This entry tracks the search for the share of Ag replaced by Ni that brings the density of AlAg (R-3m) to 6.0 g/cm³, within 0.1 g/cm³, using PBE calculations in VASP. The available runs cover 0, 25, 50, 75 and 100 %, and nothing in between or beyond.

A first calculation at 25 % comes out at 6.5 g/cm³. Too high so far. To see which way the value moves, we add a run at 75 %, which gives 6.0 g/cm³. That counts as a match for the target, and the search ends here after two runs.